At which biaxial strain in the (10-10) plane does the volume per atom of Se (P3_221) come to 23.965 Å³, within 0.020 Å³? We answer this with PBE+D3(BJ) runs in Quantum ESPRESSO. The setup allows runs at -3.6, -2.4, -1.2 and 0 % and at no other settings.

The run at -1.2 % gives 24.197 Å³.

We know that stretching a crystal usually gives it more volume. With the value too high, the next setting is -2.4 %, and it returns 24.060 Å³.

A straight line through the last two runs reaches the target at about -3.2 %. The nearest available setting is -3.6 %, and it gives 23.968 Å³.

The value is close enough to 23.965 Å³, so the search closes after three runs.